Among 11 films that contain nickel, we look for one that reaches a density of states near the Fermi level of 0.644 states/eV per atom, within 0.030 states/eV per atom, calculating each candidate with PBE in GPAW.

Earlier calculations give the mean nearest-neighbour distance of each candidate, as the following table lists.

| candidate | crystal structure | film | mean nearest-neighbour distance (Å) |
|---|---|---|---|
| NiPtGe2(010) | Pmc2_1 | 18.2 Å | 2.4204 |
| CoNiGe2(010) | Pmc2_1 | 17.8 Å | 2.3350 |
| Ni2SiGe(010) | Pmc2_1 | 5.7 Å | 2.2841 |
| NiRu(101) | – | 8 Å, Ni at the surface | 2.4955 |
| MnInNi2(110) | Heusler | 6.4 Å | 2.5402 |
| Ni3Si2Ge(001) | – | 8 Å, Ge at the surface | 2.2966 |
| Mn2Fe4Ni3(10-10) | – | 10 Å, Mn at the surface | 2.4612 |
| Ni2AsI(11-20) | P-6m2 | 7.5 Å | 2.4091 |
| Ta2Ni(101) | I4/mcm | 5.8 Å | 2.5406 |
| NbAl2Ni(100) | I-4m2 | 7.6 Å | 2.5318 |
| Co2NiSi6(11-20) | P-3m1 | 3.8 Å | 2.2984 |

The choice follows a trend from earlier results for films that contain nickel: those with a larger mean nearest-neighbour distance mostly have a higher density of states near the Fermi level. Starting with NbAl2Ni(100), we find a density of states near the Fermi level of 0.907 states/eV per atom. The result lies above the target. We therefore turn to Mn2Fe4Ni3(10-10), whose mean nearest-neighbour distance of 2.4612 Å is smaller, and obtain 1.109 states/eV per atom. The value for Mn2Fe4Ni3(10-10) moves the wrong way. Clearly the mean nearest-neighbour distance is not all that counts. A smaller mean nearest-neighbour distance should bring the value down, so we try CoNiGe2(010) (2.3350 Å) and find 0.385 states/eV per atom. From a straight line through the last two results, the target corresponds to a mean nearest-neighbour distance of about 2.3801 Å. Of the crystals left, Ni2AsI(11-20) (2.4091 Å) fits best and returns 0.630 states/eV per atom. So the search ends here, with the crystal it looks for.